Which of the crystals that contain silicon reaches a wanted mean nearest-neighbour distance

The question is which of 15 crystals that contain silicon reaches a mean nearest-neighbour distance of 2.434 Å, within 0.040 Å. I compute the candidates one by one with LAK in VASP 6.6.1. Below, the candidates are listed with their known mean atomic mass.

```
candidate          mean atomic mass (u)
SiSn (wurtzite)                   73.40
TiNbSi2 (R-3m)                    49.24
Si3Sn (P3m1)                      50.74
MgSiO3 (Cm)                       20.08
Ni2RuSi6 (P-3m1)                  43.00
LuRu2Si2 (I4/mmm)                 86.66
GeSiC2 (P-4m2)                    31.18
TiTaSi2 (Cmmm)                    71.25
Zr3HfSi2Ge2 (Pm)                  81.70
HfNb3Si3Ge (Pm)                   76.76
Hf2SiGeO8 (C2/m)                  48.81
HfTiSi2O8 (Immm)                  34.21
SiC3 (P3m1)                       16.03
CoPdSiGe (P4mm)                   66.52
Ca3SiN (Pm-3m)                    32.47
```

In earlier results for crystals that contain silicon, the mean nearest-neighbour distance mostly rises with the mean atomic mass, so a higher mean atomic mass points to a larger mean nearest-neighbour distance. I picked candidates on that basis.

My first calculation is for TiTaSi2 and gives 2.586 Å. The result is too high. I move to a lower mean atomic mass and try CoPdSiGe (66.52 u), which gives 2.397 Å. This is the crystal I was looking for.